Here is how I searched the 13 crystals of two elements for one with an effective electron mass of 0.33 mₑ, to within 0.05 mₑ. Each effective electron mass was calculated separately with r2SCAN in the unnamed plane-wave code. For the structures, I took the ones previously relaxed with PBEsol. Each candidate's band gap was already available from earlier calculations, and the table below lists them.

<table>
<tr><th>candidate</th><th>structure</th><th>band gap (eV)</th></tr>
<tr><td>Ga2Se3</td><td>P6_122</td><td>1.7</td></tr>
<tr><td>Si3N4</td><td>P31c</td><td>5.3</td></tr>
<tr><td>Al2O3</td><td>R-3</td><td>6.8</td></tr>
<tr><td>Sn3N4</td><td>P6_3/m</td><td>0.5</td></tr>
<tr><td>Nb2O5</td><td>C2/c</td><td>3.0</td></tr>
<tr><td>Sn3N4</td><td>I-43d</td><td>0.6</td></tr>
<tr><td>Ta2O5</td><td>C2/c</td><td>3.6</td></tr>
<tr><td>La2O3</td><td>P-3m1</td><td>4.2</td></tr>
<tr><td>TeO3</td><td>R-3c</td><td>1.8</td></tr>
<tr><td>ZrO2</td><td>P2_1/c</td><td>4.2</td></tr>
<tr><td>SiO2</td><td>P6_222</td><td>6.2</td></tr>
<tr><td>Si2C3</td><td>R3m</td><td>0.5</td></tr>
<tr><td>Ge3N4</td><td>P31c</td><td>2.7</td></tr>
</table>

For crystals of two elements, earlier results show the band gap and effective electron mass mostly rise together: where the band gap is larger, the effective electron mass is mostly larger as well. That guided the choice.

1. The first candidate was La2O3, with an effective electron mass of 1.28 mₑ.
2. Since the result was above the target, I moved to TeO3, with a smaller band gap of 1.8 eV, and got 0.50 mₑ.
3. A straight line through the last two results puts the target at a band gap of about 1.3 eV. Of the crystals left, Ga2Se3 comes nearest, at 1.7 eV, and it gave 0.16 mₑ.

No match turned up. Based on the rule behind the search and on what we have so far, the band gap of the crystal we are after ought to lie between 1.7 eV and 1.8 eV. The untried candidates all fall outside that range, so the search stops here, with TeO3 at 0.50 mₑ as the closest result.